### Screening crystals that contain magnesium for a target minimum direct gap

One candidate at a time, the minimum direct gap of 14 crystals that contain magnesium is calculated with PBEsol in VASP until one lies within 0.100 eV of 2.588 eV. Each candidate's volume per atom, known from earlier calculations, appears in the following table.

```
candidate,structure,volume per atom (Å³)
MgZrAl2O6,Imm2,9.5
Mg2AlTlI8,Cmmm,36.7
Mg5Cd3S8,Cmm2,23.3
RbMg4As2P,P4/mmm,24.9
MgTaNbO6,P4_2nm,11.4
Mg2CdGe3O6,Cm,14.0
MgScGaO4,R3m,11.2
Mg3CdTe4,P-43m,33.6
Mg2ZrTiO6,Pmm2,13.2
Mg5Zn3Se4S4,Cm,22.9
Mg2Cd2HgSe5,R3m,27.6
Mg3Cd3Te5Se,Cm,32.6
Mg3Zn3Cd2Te8,Cmm2,31.4
MgHg7O8,Cm,16.2
```

Earlier results for crystals that contain magnesium show that those with a larger volume per atom mostly have a smaller minimum direct gap, and this guides the choice.

A first calculation, for Mg2Cd2HgSe5, yields a minimum direct gap of 0.396 eV.

The value lies below the target, so the search turns to a smaller volume per atom and takes MgZrAl2O6, at 9.5 Å³. This gives 3.578 eV.

This is too high, so a crystal with a larger volume per atom is next: MgHg7O8, with 16.2 Å³. It gives 0.425 eV.

Drawing a straight line through the two latest results gives a volume per atom of about 11.6 Å³. Among the remaining crystals, MgTaNbO6 (11.4 Å³) is nearest, with a result of 2.552 eV.

Its value matches the target of 2.588 eV within the tolerance, so the search ends here.